We want to find the biaxial strain in the (0001) plane at which MoS2 (P6_3/mmc) has a maximum zone-centre phonon frequency without LO shift of 468.4 cm⁻¹, to within 0.6 cm⁻¹. The calculations are done with LDA in SIESTA. Keep in mind that calculations are possible at -1, 0, +1 and +2 % and at no other settings.

The first run, at 0 %, gives 477.4 cm⁻¹.

The result lies above the target. Since one run gives no direction, we probe at +2 % and get 468.5 cm⁻¹. The result is within the tolerance, which completes the search. In total we made two runs.